The task was to find the pressure that brought the mean nearest-neighbour distance of AlB2N3 (Cm) to 1.514 Å, within 0.001 Å. Calculations were done with rev-vdW-DF2 in Quantum ESPRESSO. Runs were possible only at 0, 3, 6 and 12 GPa.

A first run at 0 GPa gave 1.523 Å. So far the value had been too high. As pressure usually brings the atoms closer together, the search continued at 6 GPa, where the result was 1.515 Å. This met the target of 1.514 Å within the tolerance after two runs in total.